# Screening crystals with the cubic perovskite structure that contain hydrogen for a target density

Which of 12 crystals with the cubic perovskite structure that contain hydrogen has a density of 2.67 g/cm³? A deviation of up to 0.20 g/cm³ is accepted. The density is computed with PBEsol in GPAW, for one crystal after another.

For all candidates, the mean atomic mass is known in advance. It is listed in the following table.

| candidate | mean atomic mass (u) |
|---|---|
| ZnCuH3 | 26 |
| BaInH3 | 51 |
| BaCuH3 | 41 |
| CsMnH3 | 38 |
| KCuH3 | 21 |
| RbHgH3 | 58 |
| AgHgH3 | 62 |
| KBaH3 | 36 |
| LiPbH3 | 43 |
| BaLiH3 | 29 |
| NaMnH3 | 16 |
| KSnH3 | 32 |

Earlier results for crystals with the cubic perovskite structure that contain hydrogen show that those with a higher mean atomic mass mostly have a higher density. This guides the choice of candidates.

1. The search starts with RbHgH3. The result is 6.84 g/cm³.
2. The value exceeds the target. A crystal with a lower mean atomic mass is chosen next: ZnCuH3, at 26 u. It gives 5.30 g/cm³.
3. Since the value is too high, the next crystal needs a lower mean atomic mass. NaMnH3 has a mean atomic mass of 16 u. Its calculated value is 2.67 g/cm³.

This crystal is the one that was looked for. The search ends here.